The question in this section is which of 10 crystals of space group P4/mmm has a maximum zone-centre phonon frequency without LO shift of 299.9 cm⁻¹, to within 5.0 cm⁻¹. The maximum zone-centre phonon frequency without LO shift was calculated one candidate at a time with HSE06 in the unnamed plane-wave code.

Earlier calculations give the mean nearest-neighbour distance for every candidate, as shown in the following table.

```
candidate  mean nearest-neighbour distance (Å)
NiAuSn4                                  2.761
In2Co                                    2.649
CdSnS2                                   2.812
NbAu3                                    2.888
V3Mo                                     2.603
TiAl5Cu                                  2.566
In4CoPd                                  2.682
InPd2Sn                                  2.829
In2Ni                                    2.670
In2Rh                                    2.739
```

Earlier results for crystals of space group P4/mmm show that those with a larger mean nearest-neighbour distance mostly have a lower maximum zone-centre phonon frequency without LO shift, and this was used to guide the choice of candidates.

First, In4CoPd was calculated, and the result is 192.4 cm⁻¹. As this is too low, a crystal with a smaller mean nearest-neighbour distance was needed, and TiAl5Cu, at 2.566 Å, gives 344.2 cm⁻¹. Based on a straight line through the last two results, the mean nearest-neighbour distance needed is about 2.600 Å. The closest remaining candidate is V3Mo (2.603 Å), giving 298.4 cm⁻¹. This is within the tolerance, so this crystal is the one that was being looked for.